# Finding the share of Cd replaced by Zn that gives MgCdTe2 (R3m) the wanted maximum zone-centre vibration frequency

For MgCdTe2 (R3m) I looked for the share of Cd replaced by Zn that gives a maximum zone-centre vibration frequency of 265.01 cm⁻¹, accepting a deviation of up to 0.80 cm⁻¹. The calculations were done with PBEsol in VASP 6.6.1. For this check, calculations are possible at 0, 33.3, 66.7 and 100 % only, and I cannot add intermediate settings.

A first calculation at 66.7 % yields 263.53 cm⁻¹. That is too low, and one run does not tell me which direction to go, so I tried 33.3 % next. It gives 256.59 cm⁻¹. The change went the wrong way, so the next setting is 100 %, on the opposite side. It yields 265.42 cm⁻¹. That meets the target within tolerance. I ended the search after three runs. By interpolation, the setting for exactly 265.01 cm⁻¹ is close to 92.8 %.